The transverse speed of sound of 11 crystals that contain strontium is to be calculated with PET-MAD-S 1.6+D3(BJ) in UPET 0.3.1, one candidate at a time, until one meets 2.8 km/s within 0.1 km/s. The mean atomic mass is already known for every candidate and is listed in the table below.

```
candidate,mean atomic mass (u)
BaSrBi (Imm2),145
SrV2O6 (Fm-3m),32
SrZrO3 (cubic perovskite),45
SrLi2HfGe2 (P-62m),71
SrSiAs2 (I-42d),66
SrCa2AsN (P4/mmm),51
SrTiO3 (cubic perovskite),37
Ba5Sr3Zn4S12 (Pm),66
BaSr3F8 (Pm-3m),46
Ba7SrZn4S12 (Pm),71
SrS (rock salt),60
```

Since earlier results for crystals that contain strontium show a higher mean atomic mass mostly accompanying a lower transverse speed of sound, the search among them relied on this tendency.

The search starts with SrZrO3, for which the transverse speed of sound is 4.2 km/s. The value exceeds the target, so the next candidate has a higher mean atomic mass. This is SrLi2HfGe2, with 71 u, and it gives 2.8 km/s. The search thus ends with this crystal as the one that was sought.